### Searching among crystals of three elements for a given minimum direct gap

The task was to find which of 12 crystals of three elements had a minimum direct gap of 1.1 eV, within 0.1 eV. The minimum direct gap was calculated with HSE06 in VASP for one candidate at a time. For the geometry, structures that had previously been relaxed with PBE+D3(BJ) were used.

The following table lists the candidates with their mean atomic mass, which did not need to be calculated.

```
candidate  structure  mean atomic mass (u)
SnSeS             Cm                  76.6
GaCuCl4         P2/m                  45.8
Mg2BrCl3        C2/m                  39.1
Zn2In2S5       P-3m1                  57.9
Bi2Se2S         R-3m                 121.6
Bi4Te5Se        P2/m                 155.3
W2SeS3        Pmc2_1                  90.5
Mg3H4Se5       P-3m1                  39.3
Hf3TiS8         P2/m                  70.0
BiSb2S3         P3m1                  91.4
Cd2AsI           R3m                 106.7
GaInTe2        P-3m1                 109.9
```

Earlier results showed a trend for crystals of three elements: those with a higher mean atomic mass mostly had a smaller minimum direct gap. This guided which candidate was tried.

For the first candidate, Bi2Se2S, the minimum direct gap was 0.6 eV.

Since the result was below the target, I moved to a lower mean atomic mass and took GaInTe2 (109.9 u). This gave 0.8 eV.

A linear estimate based on the last two results gave a mean atomic mass of about 92.4 u. The closest remaining candidate, BiSb2S3 at 91.4 u, gave 0.2 eV.

The result for BiSb2S3 did not follow the rule of thumb and moved away from the target. Other factors besides the mean atomic mass must have played a part, and the search went on. Because the result was too low, the search turned to a lower mean atomic mass. Hf3TiS8, with a mean atomic mass of 70.0 u, gave 1.1 eV.

Since this was close enough to 1.1 eV, this crystal was the one looked for and the search ended after four runs.